The question is this. At what biaxial strain in the (100) plane does the density of Cd4Te3Se (Cm) reach 5.931 g/cm³, within 0.020 g/cm³? We answer it with Stillinger-Weber calculations in LAMMPS. Bear in mind that the runs are limited to -2.4, -1.2, 0, +1.2 and +2.4 %.

We start at 0 %. The result is 5.852 g/cm³. The current value is too low. It is known that stretching a crystal usually lowers its density. This points towards −2.4 %, which gives 6.041 g/cm³. A linear estimate from the last two points puts the target near −1.0 %. We run at −1.2 %, the closest setting on offer, and get 5.944 g/cm³. This is within the tolerance, so the search ends.